Task: tune the biaxial strain in the (0001) plane until Te (P3_121) has a minimum direct gap of 0.427 eV, within 0.020 eV. All runs are HSE06 in VASP. The structures used here were relaxed with PBE first. The available settings are limited to -2, -1, 0, +1 and +2 %, and the answer must be sought among these.

The first run, at 0 %, gives 0.618 eV. Above target. A second run at -1 % should show the direction. It gives 0.524 eV. The linear estimate says about -2.0 %. We ran the nearest available setting, -2 %, and got 0.432 eV. That matches 0.427 eV within the tolerance. Search finished.